We search 9 crystals of space group I-42m that contain selenium for a Young's modulus of 85.6 GPa, with a tolerance of 2.0 GPa. Candidates are calculated one by one using r2SCAN in the unnamed plane-wave code.

For each candidate the formation energy is already known from previous calculations, as shown below.

| candidate | formation energy (eV/atom) |
|---|---|
| Al4GeSb2Se | -0.33 |
| Mg2GaAgSe4 | -1.00 |
| Ga4GeSb2Se | -0.27 |
| Cu2HgSiSe4 | -0.35 |
| Li2HgSiSe4 | -0.84 |
| ZnCu2GeSe4 | -0.43 |
| In4GeSb2Se | -0.27 |
| Ca2GaAgSe4 | -1.24 |
| Zn4TeSe2S | -0.79 |

For crystals of space group I-42m that contain selenium, earlier results link a higher formation energy to a higher Young's modulus in most cases. The choice of candidates follows this rule. The first candidate is Zn4TeSe2S. Its Young's modulus comes out as 77.8 GPa. The result falls short of the target. We pick a crystal with a higher formation energy, ZnCu2GeSe4 at -0.43 eV/atom, and obtain 78.7 GPa. We need a higher value and therefore a higher formation energy. The next candidate, Al4GeSb2Se (-0.33 eV/atom), yields 84.3 GPa. The search ends with this crystal, which meets the target after three runs.